The target is a Debye temperature of 233.2 K, with a tolerance of 10.0 K, and the candidates are 14 crystals that contain sodium. Their Debye temperature is calculated one by one with PBEsol in GPAW 26.7.0. The following table collects the mean nearest-neighbour distance of every candidate, taken from earlier calculations.

```
candidate           mean nearest-neighbour distance (Å)
NaLiS (P6_3/mmc)                                  2.577
NaLi5Sb2 (P3m1)                                   2.763
NaPb3 (Cu3Au type)                                3.423
NaAlCd2Te4 (I-42m)                                2.713
NaZn2 (P6/mmm)                                    2.747
NaAuTe (P6_3/mmc)                                 2.918
KNaSe (P4/nmm)                                    3.074
NaYS2 (R-3m)                                      2.764
NaLiCu2Se2 (P4mm)                                 2.611
K2NaRhF6 (Fm-3m)                                  2.201
NaMnAs (P4/nmm)                                   2.664
NaLi5Bi2 (P3m1)                                   2.826
NaCuS (P4/nmm)                                    2.557
NaLi5As2 (P3m1)                                   2.601
```

Earlier results suggest a useful rule for crystals that contain sodium: where the mean nearest-neighbour distance is larger, the Debye temperature is mostly lower. The search followed this rule in choosing candidates.

Starting with NaYS2, the calculated Debye temperature is 365.9 K.

As this is above the target, the next candidate is KNaSe, whose mean nearest-neighbour distance of 3.074 Å is larger. Its calculation yields 219.3 K.

The last two results define a straight line that reaches the target at a mean nearest-neighbour distance of about 3.045 Å. Of the candidates not yet calculated, NaAuTe (2.918 Å) is closest, and its result is 152.0 K.

For NaAuTe, the value moved away from the target rather than towards it. The mean nearest-neighbour distance therefore does not determine the outcome on its own, and the search goes on. With the result too low, NaLi5Bi2 is chosen next for its smaller mean nearest-neighbour distance of 2.826 Å. It gives 237.3 K.

With this result the search is complete: this crystal is the one that was looked for, and it took four runs to find it.